The aim was to identify, among 8 crystals of space group Imm2, a crystal whose effective hole mass equals 0.740 mₑ to within 0.020 mₑ. Calculations at the LDA level were run with the unnamed plane-wave code for one candidate at a time. The candidates are listed below together with their band gap, taken from earlier calculations.

| candidate | band gap (eV) |
|---|---|
| Si3Ge3N8 | 2.14 |
| Y4Te4SeS | 0.46 |
| MgZnCdTe3 | 1.24 |
| ZnCd2Te2Se | 0.51 |
| MgCdHgTe3 | 0.58 |
| YSc2Ga2N5 | 0.72 |
| Ga2In3As2P3 | 0.36 |
| YSc2Al2N5 | 0.36 |

Earlier results for crystals of space group Imm2 show that those with a larger band gap mostly have a larger effective hole mass. This is used to guide the choice of candidates.

The search was started with Ga2In3As2P3. Its effective hole mass was found to be 0.079 mₑ.

Since the last result was too low, a candidate with a larger band gap was taken. For Si3Ge3N8 (2.14 eV), 0.753 mₑ was obtained.

The target of 0.740 mₑ is thus met within the tolerance, and the search is concluded after two runs.